Which of 16 crystals that contain arsenic has a maximum atomic spin moment of 3.316 μB, within 0.080 μB? The maximum atomic spin moment is calculated with PBE in Quantum ESPRESSO 7.5, one candidate at a time.

Each candidate's density of states near the Fermi level, known from earlier calculations, is given in the following table.

```
candidate,structure,DOS within 0.2 eV of the Fermi level (states/eV per atom)
Mn2SbAs,P-6m2,0.571
YFeAsS,P4/nmm,0.559
MnFeAs2O6,Cm,0.296
CrFeAs,P-62m,0.958
MnCoAs2,Pmn2_1,0.858
Mn2SbAsO6,R3m,0.148
AlFeAsN,P3m1,0.781
CrCuAs,P-62m,0.441
CrFeAs2,P-3m1,0.648
CrCoAs,P-62m,0.962
Mn3Fe2RuAs3,Amm2,0.452
CrFeBAs,Pmn2_1,0.761
FePdAs,P-62m,1.075
Mn2Pb2AsP,P4mm,0.635
LiNiAsO4,I-4,0.747
LiFeAsO4,I-4,0.685
```

Earlier results for crystals that contain arsenic show that those with a higher density of states near the Fermi level mostly have a smaller maximum atomic spin moment, and this guides the choice.

For the first candidate, AlFeAsN, the result is 3.009 μB. Since the result is too low, LiFeAsO4 is chosen for its lower density of states near the Fermi level (0.685 states/eV per atom). It gives 3.236 μB. This is within the tolerance of the target, so this crystal is the one sought.